Matching a target maximum atomic spin moment in NbFe2 (P6_3/mmc) by varying the biaxial strain in the (0001) plane

Which biaxial strain in the (0001) plane gives NbFe2 (P6_3/mmc) a maximum atomic spin moment of 1.516 μB, within 0.020 μB? To find out, we ran RPBE calculations in SIESTA 5.4.2 at several settings. Before these calculations, all structures were relaxed with PBE. The calculations are restricted to the following settings: -1, 0, +1 and +2 %.

A first calculation at +1 % gives a value of 1.763 μB. The first value is too high. A run at +2 % is needed to establish the direction, and it gives 1.911 μB. Based on a linear estimate through the last two runs, the target should lie at about −0.7 %. At −1 %, the nearest available setting, the result is 1.505 μB. This is within the tolerance of the target, so the search ends here.